Selecting among crystals that contain cadmium by their minimum optical phonon frequency

Using PET-OMat-S in UPET, we went through 13 crystals that contain cadmium one candidate at a time, looking for one with a minimum optical phonon frequency of 32.93 cm⁻¹, within 1.00 cm⁻¹. We start from the bulk modulus values of the candidates, which earlier calculations have already provided.

| candidate | structure | bulk modulus (GPa) |
|---|---|---|
| CdSnSb2 | P3m1 | 35.33 |
| MgZn3CdS5 | R3m | 60.98 |
| TaGaCd2As4 | Pmm2 | 51.82 |
| In4CdP4Se | R3m | 55.22 |
| Cd3TeSeS | Imm2 | 43.23 |
| CdNiTe2 | R-3m | 55.52 |
| AlCdSbSe | R3m | 45.32 |
| MnZn3Cd2O6 | P3m1 | 106.43 |
| CdCuS2 | R3m | 61.95 |
| Cd4Co3 | C2/m | 81.89 |
| Cd4TeSe3 | P-43m | 41.22 |
| Cd3CoCu3Ag | P4mm | 91.83 |
| ZnCd3Te2Se2 | Cm | 40.53 |

Earlier work on crystals that contain cadmium shows that their bulk modulus and minimum optical phonon frequency mostly rise together: a higher bulk modulus tends to mean a higher minimum optical phonon frequency. This informs our choice.

The first candidate is MnZn3Cd2O6, with a minimum optical phonon frequency of 36.49 cm⁻¹. This is too high, so we turn to a crystal with a lower bulk modulus: Cd4Co3, whose bulk modulus is 81.89 GPa. It gives 47.77 cm⁻¹. Contrary to the rule of thumb, Cd4Co3 takes us further from the target. The bulk modulus evidently does not decide everything, and the search goes on. Being above the target, this calls for a candidate with a lower bulk modulus. In4CdP4Se, at 55.22 GPa, gives 32.28 cm⁻¹. This meets the target of 32.93 cm⁻¹ within the tolerance, so the search ends with this crystal.